Our aim is to tune the biaxial strain in the (0001) plane until the density of Zn2Cd2SeS3 (P3m1) equals 5.045 g/cm³ within 0.020 g/cm³, with every step computed using PBEsol in VASP. A run is possible at each of -3, -1.5, 0, +1.5 and +3 %, and these are the only settings we can use.

The first run, at 0 %, gives 4.855 g/cm³.

The result up to this point is too low. It is known that stretching a crystal usually lowers its density, so the setting has to be shifted accordingly, and with -1.5 % the calculation gives 4.950 g/cm³.

The linear estimate based on the two most recent runs is about -3.0 %. Since -3 % is the nearest setting available, we calculate there and find 5.050 g/cm³.

The run at -3 % gives 5.050 g/cm³, which meets the target of 5.045 g/cm³. In total, three runs were needed.